Search over the uniaxial strain along y for ZnTe (zinc blende), target shortest interatomic distance 2.688 Å, tolerance 0.003 Å. Method PBE, program unnamed. Available settings for the runs: -5.43, -5.35, 0 and +1.59 %. No other values can be run.

The first calculation, at 0 %, yields 2.675 Å. Current value: too low. Since stretching a crystal usually moves its atoms apart, the next setting is +1.59 %. Result: 2.690 Å. The target was 2.688 Å, and this result is within tolerance. Done. For exactly 2.688 Å, interpolation gives about +1.3780 %.